### Target density of states near the Fermi level search across films that contain tantalum

We search 10 films that contain tantalum for one with a density of states near the Fermi level of 0.302 states/eV per atom, give or take 0.030 states/eV per atom, running PBE in Quantum ESPRESSO 7.5 for one candidate at a time. Earlier calculations give the mean nearest-neighbour distance for each candidate, listed in the table below.

| candidate | crystal structure | film | mean nearest-neighbour distance (Å) |
|---|---|---|---|
| TaMo4(010) | Fmmm | 4.5 Å | 2.5728 |
| TaWSi4(100) | Cmmm | 6.9 Å | 2.5809 |
| TaNbC2(11-20) | R-3m | 4.7 Å | 2.1770 |
| ZrTa2C3(10-10) | P-3m1 | 11.1 Å | 2.1243 |
| TiTaNbC3(110) | I4mm | 4.4 Å | 2.1455 |
| Ta2NbN3(10-10) | P-62m | 13.3 Å | 2.1799 |
| Ta2NbC3(001) | Immm | 9.5 Å | 2.1735 |
| Ta2WMo3(100) | – | 10 Å, W at the surface | 2.6711 |
| TaWMo(11-20) | P3m1 | 6.8 Å | 2.7139 |
| Ta2NbSi3Ge3(001) | C2 | 6.7 Å | 2.6253 |

Among films that contain tantalum, a larger mean nearest-neighbour distance mostly goes with a higher density of states near the Fermi level, according to earlier results. The search uses this to pick candidates.

1. Ta2NbC3(001) goes first, with a density of states near the Fermi level of 0.407 states/eV per atom.
2. Too high. We pick ZrTa2C3(10-10) with a smaller mean nearest-neighbour distance of 2.1243 Å and obtain 0.288 states/eV per atom.

This crystal fits 0.302 states/eV per atom, so the search closes after two runs.